MoTeO6 (P4/mmm): reaching a target volume per atom by varying the pressure

We want to find the pressure at which the volume per atom of MoTeO6 (P4/mmm) reaches 12.76 Å³, within 0.06 Å³. To answer this, we run PBE calculations in VASP. The settings open to us are limited to 0, 5, 10 and 20 GPa, so only these can be considered.

The first run, at 0 GPa, gives 13.85 Å³. We know that pressure lowers the volume per atom. With the current value too high, this points to 5 GPa as the next setting, and the run there gives 13.51 Å³. If we draw a straight line through the last two results, it meets the target near 16.0 GPa. We therefore run at 20 GPa, the closest available setting, and obtain 12.73 Å³. The result is within the tolerance of the target value, so no further runs are needed. In total the search took three runs.

Let us collect the runs from this section in one table, keeping the order in which they were done.

| pressure (GPa) | volume per atom (Å³) |
|---|---|
| 0 | 13.85 |
| 5 | 13.51 |
| 20 | 12.73 |